At which thickness of a film with (110) faces does the electron affinity of ZnBeO2 (I-42d) reach 3.25 eV, within 0.01 eV? Calculations with PBE in SIESTA can answer this. Runs were possible at a fixed set of settings only. These were 4.6, 6.1, 7.6 and 9.1 Å.

At 7.6 Å, the calculation gives 3.39 eV.
The result is above the target. We need a second point to learn the direction. At 6.1 Å, we get 3.35 eV.
That step went the right way but not far enough. So we go on to 4.6 Å. It gives 3.25 eV.
The value is within the tolerance. No further runs are needed.